**Which pressure yields the wanted density in CS14 (R-3m)**

At what pressure does the density of CS14 (R-3m) reach 2.191 g/cm³, within 0.020 g/cm³? Calculations with HSE06+D3 in VASP answer this. Only 0, 0.5, 1 and 2 GPa are open to calculation.

At 0 GPa, the result is 1.829 g/cm³. So far the result is too low. We know that pressure raises the density. That points to 0.5 GPa, which gives 1.962 g/cm³.

A linear estimate from the last two points gives about 1.36 GPa. We run the closest available setting, 1 GPa, and get 2.052 g/cm³. Assuming a straight line through the last two runs, the target falls at about 1.77 GPa. The nearest setting, 2 GPa, gives 2.192 g/cm³. Close enough to the target of 2.191 g/cm³. The search ends after four runs.